### Tuning the distance to the site's neighbours of BaI2 (P-62m) through the share of I replaced by Se

To find the share of I replaced by Se at which BaI2 (P-62m) attains a distance to the site's neighbours of 3.2627 Å, within 0.0050 Å, we performed a series of PBE calculations with GPAW. Since runs are possible only at 0, 5.56, 8.33 and 16.67 %, the answer is restricted to these values.

Starting at 0 %, we obtain 3.5206 Å. With the first run at the edge of the range giving too high a value, the search could continue in one direction only, and the run at 8.33 % then gave 3.2515 Å. As the target is bracketed by 0 % and 8.33 %, we next calculated at 5.56 %, which lies between them, and found 3.2642 Å. This value lies within the tolerance, so the search was complete after three runs. An interpolation between the calculated points places the exact value of 3.2627 Å at approximately 5.89 %.

The following table reports each of these runs in turn, following the order in which they were performed.

| share replaced (%) | mean distance to neighbours (Å) |
|---|---|
| 0 | 3.5206 |
| 8.33 | 3.2515 |
| 5.56 | 3.2642 |